For Ga3AsN2 (P3m1), the goal is a volume per atom of 14.717 Å³ within 0.020 Å³, and the biaxial strain in the (0001) plane that gives it is sought through PBEsol calculations in Quantum ESPRESSO. Runs are possible at -1, -0.5, 0, +0.5 and +1 % only, so the answer has to be one of these settings.

The first run, at +1 %, gives 14.890 Å³.
It is known that stretching a crystal usually gives it more volume. With the current value too high, this points to 0 %, and the result there is 14.679 Å³.
Since the results at 0 % and +1 % bracket the target, +0.5 % is tried next and gives 14.784 Å³.
Since the target of 14.717 Å³ falls between the results for 0 % and +0.5 %, and no setting lies between these two, no run can meet the tolerance. Setting 0 % gives the closest value, 14.679 Å³. Interpolating linearly, the target would be reached at about +0.18 %.